The question is which of 14 films with (10-10) faces has a surface energy of 1.248 J/m², within 0.070 J/m². We calculate the surface energy one candidate at a time with PET-OMat-S in UPET.

Earlier calculations give the following mean nearest-neighbour distance for each candidate.

```
candidate,crystal structure,film,mean nearest-neighbour distance (Å)
AlF3(10-10),R-3c,5.7 Å,1.71
CoSn(10-10),P6/mmm,7.5 Å,2.56
MnTe(10-10),NiAs type,14.6 Å,2.82
RbC8(10-10),P6/mmm,4.3 Å,1.48
SrAs(10-10),P-62m,7.1 Å,2.81
NiBi(10-10),NiAs type,7.1 Å,2.60
RuMoP(10-10),P-62m,10.5 Å,2.36
ZnS(10-10),wurtzite,6.7 Å,2.27
BN(10-10),wurtzite,8.8 Å,1.50
GaSb(10-10),wurtzite,7.5 Å,2.65
CrGeTe2(10-10),P-3m1,14.4 Å,2.82
ZnCo(10-10),P6/mmm,15.5 Å,2.45
RhTe2(10-10),CdI2 type,10.2 Å,2.61
ZrRuAs(10-10),P-62m,22.7 Å,2.61
```

For films with (10-10) faces, earlier results point to a trend: as the mean nearest-neighbour distance goes up, the surface energy mostly goes down. So a larger mean nearest-neighbour distance suggests a lower surface energy, and we pick accordingly. Starting with NiBi(10-10), we get a surface energy of 0.741 J/m². Below target, so on to RuMoP(10-10), where the mean nearest-neighbour distance is smaller (2.36 Å). It gives 2.483 J/m². The straight line through the two most recent results hits the target at about 2.53 Å in mean nearest-neighbour distance. Nearest remaining is CoSn(10-10), at 2.56 Å, giving 1.119 J/m². We fell short, so the next pick has a smaller mean nearest-neighbour distance. That is ZnCo(10-10), with 2.45 Å, giving 1.252 J/m². That matches the target of 1.248 J/m², and the search ends with this crystal.